**Setting the in-plane stress of AuPd (R-3m) by variation of biaxial strain in the (11-20) plane**

For AuPd (R-3m), the biaxial strain in the (11-20) plane is varied until the in-plane stress comes to -2.617 GPa within 0.600 GPa. Method: EAM, program: LAMMPS. The available settings are limited to -3, -1.5, +1.5 and +3 %.

A first run at -3 % gives -5.761 GPa. Because more stretching needs more tensile stress, and the value obtained so far is too low, the search was moved to -1.5 %. This run gave -3.000 GPa. The value is within the tolerance, and the search was stopped here, after two runs.